We look for a net spin moment per atom of 3.214 μB, within 0.090 μB, among 12 crystals that contain samarium. One crystal is calculated at a time. The method is PBEsol, and the program is VASP.

For reference, the table gives the volume per atom of all candidates. The numbers are from earlier calculations.

```
candidate   structure  volume per atom (Å³)
SmFe2Pb2       I4/mmm                 21.67
LaSm        CsCl type                 33.78
LaSm           P4/mmm                 33.14
SmBiTe         P4/nmm                 30.21
SmIn2FeNi       I-4m2                 20.35
LaSmPt2Rh2       Imm2                 18.42
Sm2O3           P-3m1                 14.02
SmClO          P4/nmm                 17.18
SmCd        CsCl type                 27.71
SmNi2Si3       P6/mmm                 14.17
Sm2VZnO6       P4/mmm                 11.35
LiSmO2       P6_3/mmc                 15.77
```

Earlier results for crystals that contain samarium show a trend. Those with a larger volume per atom mostly have a larger net spin moment per atom. This trend guides the choice of candidates. The search starts with Sm2O3. The result is 2.000 μB. The result is below the target. The next candidate should have a larger volume per atom. That is SmCd, at 27.71 Å³, which gives 2.972 μB. From a straight line through the last two results, the volume per atom should be about 31.12 Å³. SmBiTe, with 30.21 Å³, is the nearest one left. It gives 1.812 μB. The result for SmBiTe moved away from the target, against the rule of thumb. So the volume per atom is not all that counts. The search goes on. Since the value is too low, we pick LaSm (CsCl type) with its larger volume per atom (33.78 Å³) and obtain 3.448 μB. A linear estimate from the last two results points to a volume per atom near 33.27 Å³. The closest remaining candidate is LaSm (P4/mmm) (33.14 Å³). Its result is 3.205 μB. This matches the target of 3.214 μB within the tolerance. The search ends with this crystal.